SiO2 (rutile): setting the birefringence with the strain along [001] under uniaxial stress

At what strain along [001] under uniaxial stress does the birefringence of SiO2 (rutile) come to 0.059, within 0.002? Calculations with PBE in Quantum ESPRESSO 7.5 answer this. The available settings are limited to -3, -1.5, 0, +1.5 and +3 %.

Starting at 0 %, the result is 0.045. The result falls short of the target, but one point alone gives no direction. A second run at −1.5 % yields 0.035. Drawing a straight line through the last two results, we expect the target near +2.1 %. We take the closest available setting, +1.5 %, and get 0.059. That is within the tolerance, so the search ends here.